The task: find one of 12 crystals of space group Pmm2 whose Young's modulus is 278.40 GPa, within 9.00 GPa. We calculate candidates one by one with PET-OMat-S in UPET. For each candidate, earlier calculations provide the volume per atom. We list these values below.

| candidate | volume per atom (Å³) |
|---|---|
| AlTlAsP | 25.7 |
| AgIrW2 | 15.7 |
| Ta3Nb3Sb2 | 18.8 |
| In3SbP2 | 29.6 |
| Al8As7P | 23.2 |
| Mg2InAu | 21.0 |
| Ga3In2TlSb6 | 33.6 |
| CuPd5Sn2 | 16.1 |
| TaNbAl4Co6 | 12.8 |
| Sc5In3N8 | 12.1 |
| Nb3AlPtMo3 | 16.6 |
| VWC2 | 9.9 |

For crystals of space group Pmm2, earlier results link the two properties: when the volume per atom is larger, the Young's modulus is mostly lower. We choose candidates with this in mind.

CuPd5Sn2 goes first. It gives 61.28 GPa.

The value falls short. We choose VWC2, whose volume per atom of 9.9 Å³ is smaller. The calculation yields 500.21 GPa.

A straight line through the two latest results points to a volume per atom near 13.0 Å³. The remaining candidate closest to this is TaNbAl4Co6 (12.8 Å³). The calculation yields 191.84 GPa.

The linear estimate gives a volume per atom of about 12.0 Å³. Of the crystals left, Sc5In3N8 lies nearest, at 12.1 Å³. We get 277.33 GPa.

This crystal meets the target. No further calculation is needed.